Search for the strain along [0001] under uniaxial stress that gives Ta3ZnMo3Ge (R3) a target volume per atom

At which strain along [0001] under uniaxial stress does Ta3ZnMo3Ge (R3) have a volume per atom of 16.348 Å³? A deviation of up to 0.007 Å³ is accepted. The search uses PBE calculations run in GPAW. The set of accessible settings is limited to 0, +0.8, +1.6 and +2.4 %.

Run 1: +0.8 %. Result: 16.257 Å³. Status: the value is too low. Known relation: stretching a crystal usually gives it more volume. Next setting: +2.4 %. Result: 16.347 Å³. This lies within the tolerance. The search ends after two runs.